Selecting from crystals that contain gold by maximum zone-centre phonon frequency without LO shift

Among 10 crystals that contain gold, we look for a maximum zone-centre phonon frequency without LO shift of 164 cm⁻¹, give or take 10 cm⁻¹. The candidates are calculated one after another using r2SCAN in GPAW. For each candidate, the mean nearest-neighbour distance is known from earlier calculations and appears below.

```
candidate	structure	mean nearest-neighbour distance (Å)
ZnAu2SiS4	I-4	2.2659
NbAu3Te3Se	R3m	2.6192
CdAu2SiS4	I-42m	2.2939
NaAu3Se2	P-3m1	2.6647
CaAuAs	P6_3/mmc	2.7827
Na3Au	Fm-3m	3.1436
AlAuTe2	I-42d	2.6672
MnAlAu2	Heusler	2.7639
LiCdAuSn	F-43m	2.9225
ZnAu	Fd-3m	2.7563
```

Among crystals that contain gold, a larger mean nearest-neighbour distance has mostly gone with a lower maximum zone-centre phonon frequency without LO shift in earlier results, which helps us decide what to try.

The first candidate is MnAlAu2, with a maximum zone-centre phonon frequency without LO shift of 207 cm⁻¹. With the result above the target, the next choice is LiCdAuSn, which has a larger mean nearest-neighbour distance of 2.9225 Å. Its result is 251 cm⁻¹. The result for LiCdAuSn moved away from the target, against the rule of thumb, so the mean nearest-neighbour distance is not all that counts. The search goes on. With the result above the target, the next choice is Na3Au, which has a larger mean nearest-neighbour distance of 3.1436 Å. Its result is 171 cm⁻¹. That lies close enough to 164 cm⁻¹, so this is the crystal the search was meant to find.